Sought is the biaxial strain in the (010) plane at which W2MoSi6 (C2/m) has a density of 8.618 g/cm³ (within 0.010 g/cm³). Calculations with MACE-MPA-0 in MACE are used for this. The runs are restricted to -1, -0.5, 0, +0.5 and +1 %.

First, −1 % is tried. This gives 8.742 g/cm³. It is known that stretching a crystal usually lowers its density. With the current value too high, the search was therefore moved to −0.5 %, which gave 8.683 g/cm³. A straight line through the last two runs reaches the target at about +0.05 %. The nearest available setting, 0 %, gives 8.623 g/cm³. This result is accepted, as it falls within the tolerance of the target. The search required three runs.